# A target density among crystals that contain germanium

Task: find, among 13 crystals that contain germanium, a crystal whose density is 4.8 g/cm³ (tolerance 0.3 g/cm³). Method: MACE-MPA-0, program: MACE, one candidate per run. The candidates, with their known mean atomic mass:

```
candidate,mean atomic mass (u)
Al2Ge2O7 (C2/c),28.3
Si3Ge3N8 (C2),29.6
BaSrGe2O6 (Fm-3m),46.6
Hf4Ni7Ge6 (Im-3m),91.8
Mn3Co2IrGe6 (Cmmm),75.9
HfWGe2O8 (Cmm2),53.0
Ba2GeSe2S2 (P2_1/m),81.3
Cd2GeSnAsP3 (Pm),73.0
MgCd2GeO4 (P3m1),48.2
Ge5C (I-4m2),62.5
CoPdPt2Si2Ge2 (Pm),94.6
Y2GeS4 (I-4m2),54.1
NbGe2 (Fddd),79.4
```

Among crystals that contain germanium, a higher mean atomic mass has mostly gone with a higher density in earlier results. The search uses this as a guide.

The first candidate is CoPdPt2Si2Ge2. Its density comes out at 10.5 g/cm³. Too high, so a lower mean atomic mass is chosen: BaSrGe2O6, at 46.6 u. Result: 6.4 g/cm³. The last result is too high, so the next candidate has a lower mean atomic mass: Si3Ge3N8, with 29.6 u. It gives 4.6 g/cm³. The result is within the tolerance, so this is the crystal that was looked for.